Tuning the volume per atom of Ti2SiGe (Pmmm) by strain along [100] under uniaxial stress

The aim is to find the strain along [100] under uniaxial stress that gives Ti2SiGe (Pmmm) a volume per atom of 15.514 Å³, to within 0.007 Å³. Runs with MACE-MPA-0 in MACE 0.3.16 settle the question. Runs are available only at the following settings: -0.8, 0, +0.8 and +1.6 %.

Starting at 0 %, the calculation gives 15.457 Å³. At this point the value is too low. We know that stretching a crystal usually gives it more volume. Following that, the next choice is +1.6 %, and the result is 15.529 Å³. The target sits between what 0 % and +1.6 % give, so the run at +0.8 % comes next and yields 15.495 Å³. Between +0.8 % and +1.6 % there is no available setting, and neither of them comes within the tolerance of the target. The target, 15.514 Å³, still lies between their two results. The closer of the pair is +1.6 %, at 15.529 Å³, and a straight-line estimate places the target at about +1.25 %.

For reference, here are all the runs described above, in the order they were carried out.

```
strain (%)	volume per atom (Å³)
0	15.457
1.6	15.529
0.8	15.495
```